## Finding a given electronic permittivity among crystals that contain oxygen

An electronic permittivity of 4.70, within 0.10, is sought among 13 crystals that contain oxygen. The electronic permittivity of each candidate is obtained separately from a PBE calculation in VASP. The table below lists the minimum direct gap for each candidate, taken from earlier calculations.

```
candidate                  minimum direct gap (eV)
Mg7ZnO8 (P2/m)                                3.61
SrCaTi2O6 (P4mm)                              2.46
LaAlO3 (R-3c)                                 4.09
Sc2ZnO4 (spinel)                              2.96
KLaZr2O6 (Pmm2)                               3.57
HfSnO3 (cubic perovskite)                     1.79
MgAlGaO4 (R3m)                                2.77
BaSrO2 (R-3m)                                 2.59
Ba4Se3O (Pm-3m)                               1.39
Sr2SeO (R-3m)                                 2.23
MgZrO3 (R3c)                                  4.73
LaAgSO (P4/nmm)                               1.34
Li2HIO (Pnma)                                 4.38
```

Earlier results for crystals that contain oxygen show that those with a larger minimum direct gap mostly have a lower electronic permittivity, and this guides the choice of candidates.

The crystal SrCaTi2O6 comes first, and its electronic permittivity turns out to be 5.71. To bring the result down, a crystal with a larger minimum direct gap is needed, and KLaZr2O6, with a minimum direct gap of 3.57 eV, gives 4.66. With this the result falls inside the tolerance, which identifies the crystal that was looked for.